The task is to find which of 10 crystals that contain magnesium has a Debye temperature of 583.81 K, to within 3.00 K. We work through the candidates one by one. The calculations use PET-OMAD-S in UPET. For each candidate, the volume per atom is already known from earlier calculations. The table shows these values.

| candidate | volume per atom (Å³) |
|---|---|
| Mg2HgSe2S (Cmc2_1) | 25.7 |
| Mg2AgAu (P4/mmm) | 17.4 |
| Mg2AgAuSb2 (P-4m2) | 22.5 |
| MgCd3Te4 (Cm) | 34.0 |
| MgZn3O4 (Pm-3m) | 9.6 |
| MgAg (R-3m) | 18.1 |
| Mg6BiAs3 (Cm) | 22.8 |
| Mg3CuAg4 (C222) | 16.6 |
| MgSnPbSe3 (P3m1) | 25.0 |
| Mg2BeCd2Te5 (R3m) | 31.4 |

Among crystals that contain magnesium, a larger volume per atom mostly goes with a lower Debye temperature. This is known from earlier results. It guided my choice.

The search begins with MgSnPbSe3. Its Debye temperature is 223.95 K. This is too low. So we pick a crystal with a smaller volume per atom: MgZn3O4, with 9.6 Å³. It gives 585.60 K. It meets the target within the tolerance. The search needed two runs to find this crystal.